We searched for the pressure that brings the lattice parameter a of CoCuSi4 (R-3m) to 3.7967 Å within 0.0030 Å, calculating each setting with PBEsol in GPAW. Calculations are available only at 0, 2, 4 and 8 GPa, so the answer is limited to these settings.

We started at 0 GPa, which gives 3.8527 Å.
The value so far is too high, and since pressure usually shortens the lattice parameters, the next run moved to 2 GPa, which gave 3.8377 Å.
The last two runs, joined by a straight line, suggest roughly 7.5 GPa, and the nearest setting we could use, 8 GPa, yields 3.7951 Å.
That is close enough to the target, 3.7967 Å, and the search stops here after three runs.

All of these runs are collected in the following table in the order in which they were carried out.

```
pressure (GPa),a (Å)
0,3.8527
2,3.8377
8,3.7951
```